Among 8 crystals of space group Imm2, we looked for a crystal with an effective electron mass of 0.4 mₑ, within 0.1 mₑ. Each candidate was calculated separately with WC in GPAW. The geometries came from an earlier relaxation with PBEsol.

For each candidate, the band gap was available from previous calculations. These values are listed here.

| candidate | band gap (eV) |
|---|---|
| Zn2BeS3 | 2.9 |
| Cd4HgS5 | 0.6 |
| Si2SnCO8 | 2.2 |
| AlGaInAs3 | 0.4 |
| BaSrZr2O6 | 3.5 |
| HfSiGePbO8 | 0.8 |
| HfSiGeSnO8 | 2.0 |
| Si2SnPbO8 | 1.0 |

Previous results for crystals of space group Imm2 pointed to a larger effective electron mass in those with a larger band gap, and this served as the guide for the search.

First, HfSiGePbO8 was calculated, giving an effective electron mass of 0.2 mₑ.

Because the last result was too low, HfSiGeSnO8, with a larger band gap of 2.0 eV, was calculated next and gave 0.3 mₑ.

This was the crystal in question, found after two runs.